Here the question is which of 15 crystals of three elements reaches a band gap of 5.260 eV, within 0.300 eV. We answer it by calculating one candidate after another with HSE06 in VASP. The table below lists the mean atomic mass of each candidate, which is already known.

| candidate | mean atomic mass (u) |
|---|---|
| Si3Ge3N8 (R3) | 29.6 |
| ZrTiO4 (Pmmm) | 33.8 |
| Sn2PbS3 (P-3m1) | 90.1 |
| CuPN2 (I-42d) | 30.6 |
| SrZnO2 (R-3m) | 46.2 |
| Ca2ZrO4 (I4/mmm) | 33.6 |
| TiGeO3 (cubic perovskite) | 33.7 |
| NaBF4 (Cmcm) | 18.3 |
| LaCuO2 (R-3m) | 58.6 |
| HgCdTe2 (P4/mmm) | 142.1 |
| ZnCd5O6 (R32) | 60.3 |
| BaZnO2 (R-3m) | 58.7 |
| K2MoO4 (spinel) | 34.0 |
| SrZrO3 (Imma) | 45.4 |
| ZnBeTe2 (Pmc2_1) | 82.4 |

The search draws on a trend among crystals of three elements: in earlier results, those with a higher mean atomic mass mostly show a smaller band gap.

A calculation for BaZnO2, the first candidate, yields 3.851 eV.

That is too low, so the next candidate has a lower mean atomic mass: SrZrO3, at 45.4 u. It gives 5.171 eV.

This meets the target of 5.260 eV, so this crystal is the one sought.